The share of Y replaced by Ga at which the mean nearest-neighbour distance of Y2O3 (R-3c) attains 2.04 Å, within 0.02 Å, was located by means of SevenNet-0 calculations in SevenNet. Runs are available at 0, 25, 50, 75 and 100 % and at no other settings.

The first calculation, at 0 %, gave 2.25 Å. An extreme setting was used for the first run, and its value exceeded the target. The remaining candidates therefore all lay to one side of it. Moving to 25 % gave 2.12 Å.

From a linear estimate through the last two runs, the target should be reached at roughly 40 %. At 50 %, the closest accessible setting, the value was 2.03 Å. The result is within the tolerance, and no further runs were needed. In total the search took three runs.